**Tuning the in-plane stress of RbCuAgBr4 (P4_2/mmc) by varying the biaxial strain in the (100) plane**

For RbCuAgBr4 (P4_2/mmc), find the biaxial strain in the (100) plane that gives an in-plane stress of 0.235 GPa, within 0.050 GPa. Method PBEsol, program unnamed. The settings are limited to -2, -1, +1 and +2 %.

Run 1, at -2 %, gives -0.547 GPa.

Value too low. Because more stretching needs more tensile stress, the search moves to +1 %. Result: 0.252 GPa. This lies within tolerance. No further runs are needed.